How biaxial strain in the (0001) plane controls the volume per atom of NbB2 (P6/mmm)

We look for the biaxial strain in the (0001) plane that gives NbB2 (P6/mmm) a volume per atom of 9.221 Å³, to within 0.030 Å³. Each run is a PBEsol calculation in VASP. The choice of settings is fixed. Calculations can be done at -2.4, -1.2, 0, +1.2 and +2.4 %, and at no other values.

Run one is at 0 %. It yields 9.092 Å³. Here the result is too low. It is known that stretching a crystal usually gives it more volume. Following this, we try +1.2 %. It yields 9.224 Å³. That is close enough to 9.221 Å³. The search stops after two runs.